At what biaxial strain in the (001) plane does Hf2VCN2 (Immm) reach a volume per atom of 11.33 Å³, to within 0.03 Å³? Calculations with PET-MAD-S 1.6 in UPET can settle this. The choice is limited to -2.4, -1.2, 0, +1.2 and +2.4 %, so any answer has to be one of those.

Starting at 0 %, the run gives 11.00 Å³.

The value so far is too low. Since stretching a crystal usually gives it more volume, the next setting to try is +1.2 %, and that gives 11.15 Å³.

From the last two results, a straight line hits the target at roughly +2.6 %. The nearest setting, +2.4 %, gives 11.32 Å³.

That is within the tolerance, so the search stops here.

All of the runs discussed so far, in the sequence they were performed:

```
strain (%)  volume per atom (Å³)
0                          11.00
1.2                        11.15
2.4                        11.32
```